The study seeks the share of Se replaced by S at which ZnCd3Se4 (Pmm2) has a density of 5.06 g/cm³, within 0.04 g/cm³. We run PBE in VASP to find it. Runs are available at 0, 25, 50, 75 and 100 % and at no other setting.

Our first run uses 0 % and returns 5.30 g/cm³.
The opening run at the edge of the range returns a value above the target. That leaves settings on one side only, and 25 % comes next, with a result of 5.13 g/cm³.
The change points the right way but falls short. We go on to 50 % and obtain 4.94 g/cm³.
No available setting meets the tolerance. The neighbouring settings 25 % and 50 % bracket the target of 5.06 g/cm³, yet both miss it. Of the two, 25 % comes closest at 5.13 g/cm³. Linear interpolation places the target at about 34 %.

All runs described so far appear below, listed in the order of execution.

| share replaced (%) | density (g/cm³) |
|---|---|
| 0 | 5.30 |
| 25 | 5.13 |
| 50 | 4.94 |